Searching crystals of space group Pmmm for a given mean nearest-neighbour distance

Among 9 crystals of space group Pmmm, I looked for one with a mean nearest-neighbour distance of 2.79 Å, within 0.03 Å, calculating one at a time with MACE-MPA-0 in MACE.

The table gives the mean atomic mass, known beforehand, for each candidate.

| candidate | mean atomic mass (u) |
|---|---|
| Mn2FeNi12Pt | 66.57 |
| Cd3Pb3Te5S | 135.74 |
| ZrNb7N8 | 53.35 |
| TaCoRuMo | 109.23 |
| BaSrTiMnO6 | 42.37 |
| Ni7Cu4PdSn4 | 77.89 |
| Ta2Al12WMo | 60.34 |
| Li7InO4 | 18.95 |
| Cd4Se3S | 89.83 |

To choose, I relied on what earlier results show for crystals of space group Pmmm: where the mean atomic mass is higher, the mean nearest-neighbour distance is mostly larger too. Starting with ZrNb7N8, I got a mean nearest-neighbour distance of 2.20 Å. That is too low, so the next candidate needed a higher mean atomic mass: Cd4Se3S, with 89.83 u. It gave 2.81 Å. This one fits, and the search ended after two runs.